CaCN2 (R-3m): choice of strain along [11-20] under uniaxial stress for a target transverse strain

The target is a transverse strain of -0.291 % for CaCN2 (R-3m), with a tolerance of 0.060 %. The setting varied is strain along [11-20] under uniaxial stress. Each run is a PBE calculation in VASP 6.6.1. Runs are available only at -2.4, -1.2, +1.2 and +2.4 %.

At -1.2 %, the first result is 0.277 %.

The last result was too high. The choice of the next setting follows from the fact that a crystal that is stretched in one direction usually shrinks across it. That setting is +1.2 %. It yields -0.278 %.

This lies close enough to the target of -0.291 %. The search stops after two runs.